This exercise finds the pressure giving Ti2SiSnO8 (Pmmm) an effective electron mass of 0.973 mₑ, within 0.004 mₑ. All runs are r2SCAN calculations in VASP. The choice of settings is limited to 0, 4, 8 and 16 GPa.

The first run, at 0 GPa, gives 0.890 mₑ. The first result, taken at an end of the range, was too low. This leaves only one direction open. Running with 4 GPa gives 0.918 mₑ. Fitting a straight line to the last two results puts the target near 11.9 GPa. The run at 8 GPa, the nearest setting, gives 0.941 mₑ. A straight line through the last two runs reaches the target at about 13.6 GPa. The nearest available setting is 16 GPa, which gives 0.975 mₑ. The value is close enough to the target, so the search ends after four runs.